Which of 9 crystals that contain lead has a minimum direct gap of 0.41 eV, within 0.05 eV? To answer this, the minimum direct gap is calculated for one candidate at a time with rSCAN in VASP. The geometries come from an earlier relaxation with rev-vdW-DF2.

Known values of the mean atomic mass for all candidates appear in the table below.

\begin{tabular}{lrr}
\hline
candidate & structure & mean atomic mass (u) \\
\hline
ZrPbS4 & P3m1 & 71.1 \\
PbSnS2 & P4mm & 97.5 \\
SnPb7Se6S2 & Pm & 131.7 \\
Pb2SeS & R-3m & 131.4 \\
GePbO2 & P4/nmm & 78.0 \\
ZnPbS2 & P-6m2 & 84.2 \\
Pb2SeS & P4/mmm & 131.4 \\
CdPbO2 & P4mm & 87.9 \\
Pb2SeS & Amm2 & 131.4 \\
\hline
\end{tabular}

Earlier results for crystals that contain lead show that those with a higher mean atomic mass mostly have a smaller minimum direct gap, and this guides the choice.

Calculation begins with ZnPbS2, which gives 1.38 eV.

Too high a result leads to Pb2SeS (R-3m), a candidate with a higher mean atomic mass (131.4 u). The calculation gives 0.66 eV.

Since the result exceeds the target, the next candidate is SnPb7Se6S2, with a higher mean atomic mass of 131.7 u. Its result is 0.43 eV.

The result matches the target of 0.41 eV within the tolerance, so this is the crystal that was looked for.